The aim is to find, among 11 crystals of space group P4/mmm, one with a maximum zone-centre phonon frequency without LO shift of 960 cm⁻¹ within 20 cm⁻¹. Candidates are calculated one by one using SevenNet-0 in SevenNet 0.13.0.

For reference, the table below lists the mean nearest-neighbour distance of every candidate, taken from earlier calculations.

| candidate | mean nearest-neighbour distance (Å) |
|---|---|
| AlRuBi2O6 | 2.077 |
| SrHfSnPbO6 | 2.229 |
| BaCaSn2O6 | 2.221 |
| LiGe2BiO6 | 2.037 |
| LaYGa2O6 | 2.095 |
| HfSnSO2 | 2.323 |
| NbInSn2O6 | 2.176 |
| ZrSiGe2O6 | 2.003 |
| CaTe3 | 3.171 |
| Fe2PtRu | 2.620 |
| TaCo2Ru | 2.618 |

The choice of candidate is guided by earlier results for crystals of space group P4/mmm: in these, the mean nearest-neighbour distance and maximum zone-centre phonon frequency without LO shift mostly move in opposite directions, so a larger mean nearest-neighbour distance points to a lower maximum zone-centre phonon frequency without LO shift. For the first candidate, CaTe3, the result is 150 cm⁻¹. As the value falls short of the target, a crystal with a smaller mean nearest-neighbour distance is chosen next. This is LaYGa2O6, at 2.095 Å, and the result is 715 cm⁻¹. Too low. The next choice is ZrSiGe2O6, whose mean nearest-neighbour distance of 2.003 Å is smaller, and it yields 961 cm⁻¹. That matches the target within the tolerance, and the search stops.